Determination of the biaxial strain in the (0001) plane that gives La2SeO2 (P-3m1) the required minimum direct gap

Calculations with PBEsol in Quantum ESPRESSO 7.5 are carried out at several settings of biaxial strain in the (0001) plane in order to determine where the minimum direct gap of La2SeO2 (P-3m1) reaches 2.32 eV, within 0.02 eV. The geometries were taken from an earlier relaxation carried out with PBE. The set of admissible settings is restricted to -3, -2, -1 and 0 %.

At -3 %, the starting point, the calculation returns 2.20 eV.

At the extreme setting used first, the computed value is too low. The remaining settings lie on a single side, and -2 % is taken next. It gives 2.27 eV.

A straight line through the last two runs reaches the target at about -1.3 %. The nearest available setting is -1 %, which gives 2.35 eV.

Since -2 % and -1 % are neighbours and their results fall on either side of 2.32 eV without meeting the tolerance, no further setting remains to be tried. Of the two, -1 % comes closest, with 2.35 eV. Interpolating linearly gives an estimate of about -1.4 %.